## Picking one of the films that contain zinc by its work function

Here is the question. Which of these 10 films that contain zinc has a work function of 4.426 eV, within 0.070 eV? We calculate the work function one candidate at a time, with WC in SIESTA 5.4.2. From earlier calculations, we already know the mean nearest-neighbour distance of each candidate. Here they are.

```
candidate,crystal structure,film,mean nearest-neighbour distance (Å)
BaNa2Zn6Sn6(100),–,"7 Å, Na at the surface",2.853
Mg3ZnCu2O6(100),–,"13 Å, Cu at the surface",2.109
Rb2BaZn6Sn6(100),–,"7 Å, Rb at the surface",2.887
MgZn2N2(11-20),P-3m1,5.0 Å,2.055
MgZnPb2(100),–,"11 Å, Zn at the surface",3.059
ZnSnTeC(11-20),R3m,5.7 Å,2.112
ZnNi(110),P4/mmm,11.5 Å,2.448
Cs2BaZn6Sn6(100),–,"7 Å, Cs at the surface",2.885
BaZn2Sn2(100),–,"7 Å, Ba at the surface",2.885
Zn3Hg3Br2F10(100),–,"10 Å, Br at the surface",2.117
```

Among films that contain zinc, earlier results link the two properties. A larger mean nearest-neighbour distance mostly comes with a smaller work function. That guides the next choice.

1. We calculate MgZnPb2(100) first and get 3.780 eV.
2. Below target. We go to BaNa2Zn6Sn6(100), with its smaller mean nearest-neighbour distance of 2.853 Å, and get 4.101 eV.
3. The value is below the target. Next comes a crystal with a smaller mean nearest-neighbour distance: ZnNi(110), at 2.448 Å. Its result is 4.447 eV.

This meets 4.426 eV within the tolerance. So the search has found its crystal.